## Pressure needed for a given maximum atomic spin moment in Co2PtMo (I4/mmm)

For Co2PtMo (I4/mmm), the pressure is sought at which the maximum atomic spin moment comes to 1.14 μB (within 0.01 μB). The runs use TPSS in VASP 6.6.1. The crystal structures were relaxed beforehand with PBEsol. Only the settings 0, 2.5, 5, 7.5 and 10 GPa are available for runs.

A first run at 0 GPa yields 1.27 μB. With the first run at the edge of the range already too high, the remaining candidates all lie on one side. The next is 5 GPa, with 1.14 μB. That is within the tolerance. The search stops here, after two runs.